## Screening crystals of space group Pmm2 for a given shear modulus

Target: a shear modulus of 36.5 GPa, within 0.9 GPa. Candidates: 10 crystals of space group Pmm2. Method: PET-OMat-S+D3(BJ) in UPET, one candidate per run. Each candidate has a volume per atom from earlier calculations. These are listed below.

```
candidate  volume per atom (Å³)
ZnCd3S4                  23.619
In3AsP2                  26.536
WMo3S8                   17.530
Zn8Te7Se                 27.477
W2TeSe3                  21.224
Cd4Te3S                  32.042
YSc2InN4                 12.409
Zn3CdO4                  13.109
Al5Sb3Te3                30.227
Cd8Te7Se                 33.909
```

The search is guided by earlier results for crystals of space group Pmm2, in which a larger volume per atom mostly came with a lower shear modulus.

The first candidate is YSc2InN4. Its shear modulus comes out as 119.1 GPa. The result exceeds the target. Next comes Cd4Te3S, whose volume per atom is larger at 32.042 Å³. Result: 13.2 GPa. By a linear estimate, the target corresponds to a volume per atom of about 27.722 Å³. Among the remaining crystals, Zn8Te7Se at 27.477 Å³ is closest. It gives 20.5 GPa. A straight line through the two latest results gives a volume per atom of about 17.472 Å³. WMo3S8 comes nearest with 17.530 Å³, and its result is 36.8 GPa. The search ends with this crystal.